Which pressure gives Al2PN (P3m1) a lattice parameter c of 5.70 Å, within 0.01 Å? Runs with vdW-DF3-opt1 in Quantum ESPRESSO 7.5 settle it. Runs are possible only at the following settings: 0, 2.5, 5 and 7.5 GPa.

The first run, at 2.5 GPa, gives 5.76 Å.

So far the result is too high. Because pressure usually shortens the lattice parameters, the search moves to 7.5 GPa, which gives 5.70 Å. This meets the target of 5.70 Å within the tolerance, and the search ends after two runs.